# Matching a target electron affinity within a set of films with (001) faces

This search asks which of 15 films with (001) faces reaches an electron affinity of 5.1 eV, within 0.2 eV. The electron affinity is computed for a single candidate at each step, with PBE in the unnamed plane-wave code. Earlier calculations give the band gap of each candidate, listed below.

```
candidate        crystal structure                     film  band gap (eV)
LiBr(001)                rock salt                    8.3 Å          4.811
BaF2(001)                     Pnma                   12.0 Å          5.876
ScAl2InO6(001)              P2_1/c                   10.3 Å          1.782
Ca3Sn2Br10(001)                  –  11 Å, Sn at the surface          2.933
SrLiSbS3(001)               P2_1/c                   12.1 Å          1.840
PdTe2(001)                    Pa-3                    6.7 Å          0.194
HfSi2O6(001)                     –   8 Å, Hf at the surface          0.981
RbBH4(001)                   F-43m                   10.4 Å          5.597
HfGeO4(001)                 I4_1/a                   10.6 Å          3.541
HfO2(001)                   rutile                    4.9 Å          2.503
CaBr2(001)                  rutile                   11.0 Å          4.203
RbBiO2(001)                   C2/c                   10.1 Å          2.191
GeSnO4(001)                 P2_1/c                    7.7 Å          1.232
TiO2(001)                     Pnma                    9.0 Å          2.488
ScInN2(001)                      –   9 Å, In at the surface          0.379
```

For films with (001) faces, earlier results suggest a simple guide: a larger band gap usually comes with a smaller electron affinity. The first candidate is TiO2(001), with an electron affinity of 4.1 eV. With the result below the target, the next choice is GeSnO4(001), which has a smaller band gap of 1.232 eV. Its result is 6.0 eV. A straight line through the last two results puts the target at a band gap of about 1.827 eV. Of the crystals left, SrLiSbS3(001) comes nearest, at 1.840 eV, and gives 3.2 eV. From a straight line through the last two points, the target should sit at a band gap of about 1.427 eV. ScAl2InO6(001), at 1.782 eV, is the closest one left and gives 5.1 eV. That meets the target of 5.1 eV, and this crystal is the one we were after.